**Searching films that contain selenium for a chosen electron affinity**

We have 15 films that contain selenium and want one whose electron affinity is 3.631 eV, give or take 0.060 eV. The electron affinity is calculated with GPAW at the HSE06@PBE level, one crystal at a time. A separate method, PBEsol, was used to relax the crystal structures before these calculations were run.

Earlier calculations provide the following values of the band gap for the candidates.

| candidate | crystal structure | film | band gap (eV) |
|---|---|---|---|
| Ga4TeSe5(010) | – | 12 Å, Te at the surface | 1.906 |
| Ge3SnTe2Se2(010) | Cm | 10.3 Å | 0.874 |
| Zn2HgSe3(100) | Imm2 | 6.1 Å | 2.337 |
| Cd3TeSeS(010) | Cm | 8.7 Å | 2.286 |
| AlGaSe3(010) | Cm | 7.6 Å | 1.835 |
| In2SeS(100) | Pmn2_1 | 4.0 Å | 1.895 |
| NaBiSeS(11-20) | R3m | 6.1 Å | 1.271 |
| In2CdSe4(101) | I-42m | 5.2 Å | 2.164 |
| MgCdSe2(11-20) | R-3m | 7.9 Å | 1.391 |
| Bi2SeO2(101) | I4/mmm | 3.7 Å | 2.434 |
| Zn5Se3S2(110) | – | 10 Å, S at the surface | 2.830 |
| TeSe5(100) | C2 | 15.8 Å | 0.886 |
| BaSeS(010) | Cc | 7.2 Å | 2.051 |
| CdPbSeS(11-20) | R3m | 8.1 Å | 1.885 |
| Zn2SeS(11-20) | R3m | 5.8 Å | 3.139 |

Earlier results for films that contain selenium show that those with a larger band gap mostly have a smaller electron affinity. We use this to guide our choice.

Our first calculation is for In2CdSe4(101), and it gives 4.590 eV. We are above the target, so we go to Zn2SeS(11-20), whose band gap is larger at 3.139 eV. This gives 3.401 eV. A straight line through the last two results puts the target at a band gap of about 2.950 eV. Of the crystals left, Zn5Se3S2(110) comes nearest, with 2.830 eV, and it gives 3.603 eV. This is within the tolerance, so this crystal is the one we were looking for.